**Finding the right biaxial strain in the (001) plane for a chosen mean nearest-neighbour distance in ZrHf2Ti2N5 (Imm2)**

The goal is a mean nearest-neighbour distance of 2.185 Å for ZrHf2Ti2N5 (Imm2), give or take 0.001 Å. The question is what biaxial strain in the (001) plane gets there. We use PET-OMAD-S calculations in UPET to find out. Runs were possible at a fixed set of settings only. These were 0, +1, +2 and +3 %.

The search begins at 0 %, with a result of 2.166 Å. The search tries +2 % next and gets 2.180 Å. The reason for this choice is simple. The value was too low, and stretching a crystal usually moves its atoms apart.

A straight line through the last two runs hits the target at about +2.7 %. The nearest available setting is +3 %. It gives 2.185 Å. The target is reached, and the search ends after three runs.